### Crystals of four elements screened for a target minimum direct gap

Which of 11 crystals of four elements has a minimum direct gap of 3.62 eV, within 0.20 eV? We calculate the minimum direct gap for one candidate at a time. Each run uses mBJ in VASP. The structures used here come from an earlier relaxation with r2SCAN.

The table below lists the candidates with their known mean atomic mass.

| candidate | structure | mean atomic mass (u) |
|---|---|---|
| LiRePb2O6 | Fm-3m | 70.4 |
| InBi3Te5Se | Cm | 145.9 |
| ZrSi5Ge2C4 | R3 | 35.4 |
| La2TiZnO6 | R-3 | 48.7 |
| Mg4ZnCdO6 | P-3m1 | 30.9 |
| Ge2Sb2Te3Se2 | Cm | 103.3 |
| MgZnAl4O8 | F-43m | 23.3 |
| LaLu5Al2O12 | Cm | 63.0 |
| Tl3SeO4F | I4/mcm | 86.1 |
| BaCaHf2O6 | P4/mmm | 63.0 |
| Zn2AlAgTe4 | I-42m | 97.0 |

For crystals of four elements, earlier results link two properties. A higher mean atomic mass mostly comes with a smaller minimum direct gap. We pick candidates with this in mind.

The first candidate is Ge2Sb2Te3Se2. Its minimum direct gap comes out as 0.21 eV. The result is below the target. The next candidate should have a lower mean atomic mass. We take La2TiZnO6, whose mean atomic mass is 48.7 u. It gives 3.66 eV. The result is close enough to the target. This crystal is the answer.